Matching a wanted minimum direct gap among single layers that contain sulfur

The question is which of 13 single layers that contain sulfur has a minimum direct gap of 1.022 eV, within 0.040 eV. The minimum direct gap is calculated with rev-vdW-DF2 in Quantum ESPRESSO 7.5, for one candidate at a time. Below, the mean nearest-neighbour distance of each candidate is given. All values stem from earlier calculations.

| candidate | mean nearest-neighbour distance (Å) |
|---|---|
| PdS2 | 2.1899 |
| PdPtS4 | 2.3936 |
| Sn2SeS3 | 2.6103 |
| MoSeS | 2.4534 |
| GaS | 2.3478 |
| TiS2 | 2.4406 |
| Pt2Se3S | 2.4635 |
| ZrSnS4 | 2.5662 |
| SnBiSbS4 | 2.7838 |
| HfSeS | 2.5882 |
| Ga2In2SeS3 | 2.4092 |
| PtSnS4 | 2.4351 |
| ZrSn3S8 | 2.5783 |

Among single layers that contain sulfur, the mean nearest-neighbour distance and the minimum direct gap mostly move in opposite directions. So a larger mean nearest-neighbour distance points to a smaller minimum direct gap. This guides the next choice.

The search begins with Ga2In2SeS3, which gives 1.913 eV. Since this is too high, Sn2SeS3 is chosen next. Its mean nearest-neighbour distance, 2.6103 Å, is larger. It gives 0.983 eV. The result for Sn2SeS3 is 0.983 eV. This meets the target.